We seek the biaxial strain in the (0001) plane at which PdS (NiAs type) has a density of 7.384 g/cm³, within 0.010 g/cm³. The calculations use LDA in SIESTA. We can run the calculation at -2, -1, 0, +1 and +2 %, and at no other setting.

At 0 %, the first run yields 7.453 g/cm³. The value so far is too high. We know that stretching a crystal usually lowers its density. The next setting is therefore +2 %. It gives 7.315 g/cm³. The linear estimate from the last two runs is about +1.0 %. We run the nearest setting, +1 %. The result is 7.388 g/cm³. This is close enough. The search is complete after three runs.

Below is the complete list of runs, in the order in which they were done.

```
strain (%)  density (g/cm³)
0                     7.453
2                     7.315
1                     7.388
```